Dependence of the density of BiSb3Te4S2 (Cm) on strain along [100] under uniaxial stress, with a search for a set value

This section determines the strain along [100] under uniaxial stress at which the density of BiSb3Te4S2 (Cm) reaches 6.307 g/cm³, within 0.004 g/cm³. The answer is obtained from PET-MAD-S 1.6+D3(BJ) calculations in UPET. The available runs are restricted to the settings -0.8, 0, +0.8 and +1.6 %.

At 0 %, the first run yields 6.281 g/cm³. As the current value is too low and stretching a crystal usually lowers its density, the search moves to −0.8 %. The result there is 6.308 g/cm³. With this result the target of 6.307 g/cm³ is met within the tolerance, and the search ends.